In this exercise I search 9 crystals of three elements for a Debye temperature of 210.81 K, within 10.00 K, calculating one candidate at a time with MACE-MPA-0 in MACE. The mean atomic mass of each candidate is already known and listed below.

| candidate | structure | mean atomic mass (u) |
|---|---|---|
| TaSiC2 | P-4m2 | 58.26 |
| Zr4HfN5 | I4/m | 61.34 |
| SnPb3S4 | Cmmm | 108.57 |
| Nb2PtSi2 | Immm | 87.41 |
| LaInPt | P-62m | 149.60 |
| Ni5Pd3B4 | Cm | 54.66 |
| Zr3MoN2 | Imm2 | 66.27 |
| CrMo3N4 | P-3m1 | 49.48 |
| NiPtRh6 | P-6m2 | 108.90 |

Among crystals of three elements, earlier results show that a higher mean atomic mass mostly comes with a lower Debye temperature. So I use the mean atomic mass to decide which candidate to try. For CrMo3N4, the first candidate, I get a Debye temperature of 741.01 K. Too high. The next candidate should have a higher mean atomic mass, so I pick LaInPt (149.60 u), which gives 211.01 K. This is the crystal I was after, which ends the search.